## A screen of crystals of space group R-3m for a chosen band gap

Among 14 crystals of space group R-3m, we searched for one with a band gap of 1.8 eV, within 0.1 eV, calculating the band gap with LDA in GPAW for one candidate at a time.

Values of the formation energy from earlier calculations were available for all candidates and are given below.

```
candidate  formation energy (eV/atom)
Zr3SiO8                       -3.4987
CsYS2                         -2.0360
Tl2ICl                        -0.9034
Li4IN                         -0.8342
BaSnS2                        -1.3115
Fe2CO                         -0.4092
Al4CoNi                       -0.4138
AlAuO2                        -2.1576
Ba2PI                         -1.5982
Bi2Se3                        -0.3621
AlRu                          -0.3316
Hf2CN                         -1.6389
Ba2SO                         -2.4243
Hf2BC                         -0.7227
```

Earlier results for crystals of space group R-3m showed that those with a higher formation energy mostly had a smaller band gap. This trend guided the choice of candidates.

The calculation for Hf2BC, the first candidate, yielded 0.0 eV. Since the value fell short of the target, the next candidate was chosen with a lower formation energy. The calculation for Ba2SO (-2.4243 eV/atom) yielded 1.7 eV. This crystal was therefore identified as the one sought, and the search ended after two runs.